# Target density of Ta3NbSi4 (Pmmm) and the pressure that yields it

Using UPET 0.3.1 with PET-OMAD-S, we locate the pressure at which Ta3NbSi4 (Pmmm) reaches a density of 10.37 g/cm³ to within 0.05 g/cm³. The available settings are limited to 0, 5, 10 and 20 GPa.

The first run, at 0 GPa, gives 10.05 g/cm³.

So far the result is too low. From physics, pressure raises the density. This points to 5 GPa, and the run gives 10.34 g/cm³. The result meets the target of 10.37 g/cm³ within the tolerance, so the search stops after two runs.